A search over the biaxial strain in the (100) plane for a target mean nearest-neighbour distance of ScAlIn2N4 (Pm)

For ScAlIn2N4 (Pm), the mean nearest-neighbour distance depends on the biaxial strain in the (100) plane. The aim is a mean nearest-neighbour distance of 2.014 Å, within 0.001 Å. We calculate it with PBEsol in VASP. Only the settings 0, +1, +2 and +3 % can be computed. Values between them are not available.

The search starts at 0 %, which gives 2.001 Å. So far the result is too low. It is known that stretching a crystal usually moves its atoms apart. The search therefore moves to +1 %. The value there is 2.007 Å. The last two runs define a straight line. It meets the target at roughly +2.2 %. The closest setting available is +2 %, with a result of 2.014 Å. The run at +2 % gives 2.014 Å, which meets the target of 2.014 Å. This required three runs.